# Pressure as a control on the lattice parameter c of In2BrN (R3m)

We ask at which pressure the lattice parameter c of In2BrN (R3m) reaches 23.855 Å, within 0.070 Å, and answer this with PBEsol calculations in VASP. Calculations are available only at the following settings: 0, 1, 2 and 4 GPa.

The first run, at 0 GPa, gives 25.188 Å.

The current value is too high, and the physics offers a clear guide here: pressure usually shortens the lattice parameters. Following this, the search turns to 2 GPa, where the value is 24.302 Å.

The change was in the right direction but too small, so we go on to 4 GPa and obtain 23.839 Å.

With the result now inside the tolerance, the search ends. It required three runs in all.

Interpolated between the runs, the setting for exactly 23.855 Å is about 3.93 GPa.

The runs discussed so far are gathered below, arranged in the sequence in which they were performed.

| pressure (GPa) | c (Å) |
|---|---|
| 0 | 25.188 |
| 2 | 24.302 |
| 4 | 23.839 |